Candidates are 9 crystals of space group P-6m2 that contain platinum. Want elastic constant C33 at 488.69 GPa, within 10.00 GPa. PET-OMat-S in UPET 0.3.1, one at a time. Each candidate already has a calculated formation energy. The values are below.

| candidate | formation energy (eV/atom) |
|---|---|
| Co3Pt2Re3 | -0.021 |
| Ga6CuPt | -0.123 |
| MnFe4CoPt2 | 0.018 |
| Mn3Pt2Re3 | -0.139 |
| MnFe2Pt | 0.030 |
| Al6NiPt | -0.409 |
| FePt9 | -0.015 |
| AlInCu2Pt2 | -0.376 |
| Al6CuPt | -0.250 |

Among crystals of space group P-6m2 that contain platinum, earlier results link a higher formation energy to a higher elastic constant C33 in most cases. The choice follows this. First candidate: Al6NiPt. Elastic constant C33: 199.88 GPa. This is below the target, so a crystal with a higher formation energy is next: Co3Pt2Re3, with -0.021 eV/atom. It gives 425.10 GPa. Under target, so higher formation energy next. Candidate MnFe2Pt, formation energy 0.030 eV/atom. Result: 482.96 GPa. This is the one. We stop here.